**Crystals of space group P2/m that contain iodine: screening by lattice parameter a**

Among 10 crystals of space group P2/m that contain iodine, the one with a lattice parameter a of 6.17 Å, within 0.03 Å, is sought. Candidates are calculated one after another with PBE+D3(BJ), using VASP.

Known values of the mean atomic mass for all candidates are given in the table.

| candidate | mean atomic mass (u) |
|---|---|
| CaCdI4 | 110.01 |
| InAgI4 | 121.71 |
| NbBiP2I2 | 102.94 |
| NbAlAs2I2 | 87.26 |
| ScAgI4 | 110.07 |
| NbGaP2I2 | 79.73 |
| NbInP2I2 | 87.25 |
| MnPbI2Cl2 | 97.81 |
| MgPb3I8 | 138.43 |
| LaYGeI2 | 110.85 |

The choice was guided by a trend found in earlier results for crystals of space group P2/m that contain iodine: where the mean atomic mass is higher, the lattice parameter a is mostly larger as well. Starting with CaCdI4, the calculated value is 6.90 Å. This result is too high, so a crystal with a lower mean atomic mass is taken next: NbGaP2I2, with 79.73 u. It gives 6.10 Å. A linear estimate from the last two results places the target near a mean atomic mass of 82.38 u. The closest remaining candidate is NbInP2I2 (87.25 u), which gives 6.09 Å. The calculation for NbInP2I2 moved the result away from the target, in contradiction to the rule of thumb. The mean atomic mass alone does not decide the outcome, and further candidates are calculated. To raise the result, a candidate with a higher mean atomic mass is selected: NbAlAs2I2 (87.26 u), giving 6.17 Å. As the result lies within the tolerance, the search ended with this crystal.